The question: at which biaxial strain in the (010) plane does the density of Ni2PdPtSi4 (Pm) reach 7.99 g/cm³, within 0.01 g/cm³? Calculations with PW91 in SIESTA answer it. Runs are available only at -1, 0, +1 and +2 %.

We begin at +2 %. The result is 7.86 g/cm³. So far the value is too low. We know that stretching a crystal usually lowers its density. The search therefore moves to +1 %. The result is 7.89 g/cm³. Right direction, not yet far enough. The run at 0 % yields 7.94 g/cm³. Fitting a straight line to the last two runs gives about −1.0 %. So the next run is at −1 %. It gives 7.99 g/cm³. This falls within the tolerance. No further runs are needed.